Target volume per atom among crystals that contain oxygen

Which of 9 crystals that contain oxygen has a volume per atom of 18.8 Å³ within 0.4 Å³ is determined by rigid-ion Morse calculations in LAMMPS, one candidate at a time. The mean atomic mass of each candidate is already known:

| candidate | mean atomic mass (u) |
|---|---|
| ZrSiSnO6 (P2) | 37.1 |
| Ti3GeO8 (Cm) | 28.7 |
| ScAlO3 (R32) | 24.0 |
| BaSr2ZrTi2O9 (P-3m1) | 42.9 |
| SiGeO4 (P2_12_12) | 27.5 |
| Ca2SiO4 (I4/mmm) | 24.6 |
| BaSrO2 (Imma) | 64.2 |
| Mg2TiO4 (P-3m1) | 22.9 |
| Zr2FeCuO6 (R3) | 39.8 |

Among crystals that contain oxygen, a higher mean atomic mass has mostly gone with a larger volume per atom in earlier results. The search uses this as a guide.

The volume per atom of ScAlO3, the first candidate, comes out as 10.1 Å³. The result is too low. Next is BaSr2ZrTi2O9, whose mean atomic mass is higher (42.9 u), giving 13.0 Å³. This is too low, so a crystal with a higher mean atomic mass is next: BaSrO2, at 64.2 u. It gives 18.9 Å³. The result meets the target of 18.8 Å³ within tolerance, and the search ends with this crystal after three runs.